RuMo (WC type): strain along [11-20] under uniaxial stress required for a given volume per atom

For RuMo (WC type), which strain along [11-20] under uniaxial stress gives a volume per atom of 14.532 Å³ within 0.009 Å³? Calculations with PBEsol in CP2K 2026.2 decide. Restriction: the setting is limited to -2, -1, 0, +1 and +2 %.

First run, at 0 %: 14.457 Å³.

It is known that stretching a crystal usually gives it more volume. With the value too low, the search moves to +1 %, which gives 14.505 Å³.

Estimate (straight line, last two runs): +1.6 %. Available setting closest to it: +2 %, with 14.552 Å³.

The target 14.532 Å³ falls between the results for +1 % and +2 %, which are adjacent settings. Both miss the tolerance. Closest: +2 %, at 14.552 Å³. A straight line between the two results crosses the target near +1.6 %.